This search asks which of 9 crystals of three elements has a minimum direct gap of 6.741 eV to within 0.100 eV. Candidates are calculated one by one with mBJ, using VASP. All calculations start from structures relaxed with r2SCAN. We already know the mean atomic mass of all candidates. It is listed here.

| candidate | mean atomic mass (u) |
|---|---|
| MgCr2O4 (I4_1/amd) | 27.5 |
| BiVO4 (Cmmm) | 54.0 |
| Y3Ga4N7 (C2/m) | 46.0 |
| YNbO4 (Cmmm) | 41.0 |
| SiPb2O4 (I4/mmm) | 72.4 |
| Y3Al4N7 (C2/m) | 33.8 |
| K6Si2O7 (P2_1/c) | 26.9 |
| GaInAs2 (P3m1) | 83.6 |
| Al3AsP2 (P-4m2) | 36.3 |

Among crystals of three elements, a higher mean atomic mass has in earlier results mostly gone with a smaller minimum direct gap, and we use this to pick the next candidate.

1. For Al3AsP2, the first candidate, the minimum direct gap is 2.253 eV.
2. We need a higher value, so we choose K6Si2O7 with its lower mean atomic mass of 26.9 u. It gives 6.779 eV.

This crystal is the one we were looking for.